Using PBEsol in GPAW, we calculate the minimum direct gap of 9 films with (100) faces that contain selenium one by one until a value of 0.86 eV, within 0.05 eV, is found.

Values of the mean nearest-neighbour distance are already available for all candidates from earlier calculations and are summarized in the following table.

```
candidate       crystal structure    film  mean nearest-neighbour distance (Å)
Sc2TeSe2(100)               I-4m2   8.2 Å                                 2.60
BaSeS3(100)                P2_1/m  16.3 Å                                 2.40
Zn5SeS4(100)                 Imm2   3.8 Å                                 2.25
Pb2SeS(100)                Pmn2_1   8.6 Å                                 2.78
Cd2HgSe2S(100)               Imm2   6.4 Å                                 2.55
LiAgSe(100)                  P2_1   4.1 Å                                 2.51
Pb5Te2Se3(100)               C2/m   6.4 Å                                 2.84
Cd3Te2Se(100)                Imm2   4.5 Å                                 2.63
Zn2CdSeS2(100)              I-4m2   5.9 Å                                 2.35
```

For films with (100) faces that contain selenium, earlier results indicate that the minimum direct gap is mostly smaller when the mean nearest-neighbour distance is larger. The search makes use of this. Starting with Cd3Te2Se(100), we obtain a minimum direct gap of 1.96 eV. This is too high, so a crystal with a larger mean nearest-neighbour distance comes next: Pb5Te2Se3(100), whose mean nearest-neighbour distance is 2.84 Å. It gives 0.79 eV. From the last two results, a linear estimate suggests a mean nearest-neighbour distance of about 2.83 Å. We therefore calculate Pb2SeS(100), whose mean nearest-neighbour distance of 2.78 Å is the closest left, and obtain 1.09 eV. The search ends here without a match for the target of 0.86 eV. The results obtained so far, read alongside the guiding rule, indicate that the wanted crystal should have a mean nearest-neighbour distance between 2.78 Å and 2.84 Å. No candidate that remains untried has a mean nearest-neighbour distance in this interval. Of the crystals computed, Pb5Te2Se3(100) came closest, with a value of 0.79 eV.